# Finding a match for a given density of states near the Fermi level in crystals that contain tantalum

Task: find which of 14 crystals that contain tantalum has a density of states near the Fermi level of 0.45 states/eV per atom, within 0.02 states/eV per atom. The density of states near the Fermi level is calculated for one candidate at a time, with WC in Elk. Geometry relaxation was done with a different method, PBEsol, before these calculations.

The table lists the known mean atomic mass of each candidate.

```
candidate          mean atomic mass (u)
TaNbMo2 (Heusler)                   116
TaNbGe (P3m1)                       115
TaMo (R-3m)                         138
TaNbSi2 (Heusler)                    83
TaAs2 (I4/mmm)                      110
Ta2CoCuSn2 (P3m1)                   120
TiTaN2 (P4/mmm)                      64
TiTa (Cmmm)                         114
TaNbC (P3m1)                         95
TaNbRu2 (P4/mmm)                    119
TaMo (Cmmm)                         138
TaNbC2 (P4/mmm)                      74
TaC (rock salt)                      96
HfTaC2 (P4/mmm)                      96
```

The choice follows a trend seen in earlier results. For crystals that contain tantalum, those with a higher mean atomic mass mostly have a higher density of states near the Fermi level. We start with TaNbRu2. Result: 0.84 states/eV per atom. Too high. Next is a crystal with a lower mean atomic mass: TaC, at 96 u. It gives 0.31 states/eV per atom. The value falls short. A crystal with a higher mean atomic mass should help. TaAs2, at 110 u, gives 0.44 states/eV per atom. This is the crystal in question, and the search is done.